The task is to find, among 10 crystals that contain silicon, a crystal whose band gap is 2.70 eV within 0.10 eV. The calculations use PBEsol in the unnamed code. They are done one candidate at a time.

Previous calculations already give one property for each candidate. That property is the mean nearest-neighbour distance. The table shows it.

```json
[
  {"candidate": "ScPdSi (P-62m)", "mean nearest-neighbour distance (Å)": 2.5881},
  {"candidate": "TiMnCo4Si2 (P4/nmm)", "mean nearest-neighbour distance (Å)": 2.4249},
  {"candidate": "Ti4Si3Ge (P2/m)", "mean nearest-neighbour distance (Å)": 2.5988},
  {"candidate": "ZrHfSi2Se8 (I-4m2)", "mean nearest-neighbour distance (Å)": 2.3508},
  {"candidate": "TaIrSi (Pnma)", "mean nearest-neighbour distance (Å)": 2.4765},
  {"candidate": "SiPb2O4 (I4/mmm)", "mean nearest-neighbour distance (Å)": 2.0314},
  {"candidate": "Hf2SiSnO8 (Pm)", "mean nearest-neighbour distance (Å)": 1.9470},
  {"candidate": "HfSiSe4 (I4_1/amd)", "mean nearest-neighbour distance (Å)": 2.3488},
  {"candidate": "Zn4SiSnO8 (F-43m)", "mean nearest-neighbour distance (Å)": 1.8813},
  {"candidate": "ThHfSi2O8 (I-4m2)", "mean nearest-neighbour distance (Å)": 1.7411}
]
```

Among crystals that contain silicon, a larger mean nearest-neighbour distance mostly goes with a smaller band gap. Earlier results show this. It guides which candidate to try next.

The search begins with ThHfSi2O8, which gives 4.69 eV. The result is too high. SiPb2O4 has a larger mean nearest-neighbour distance, namely 2.0314 Å. It comes out at 1.38 eV. Drawing a straight line through the last two results gives about 1.9156 Å for the mean nearest-neighbour distance. Of those left, Hf2SiSnO8 (1.9470 Å) is nearest: 2.75 eV. That crystal meets the target of 2.70 eV. The search ends after three runs.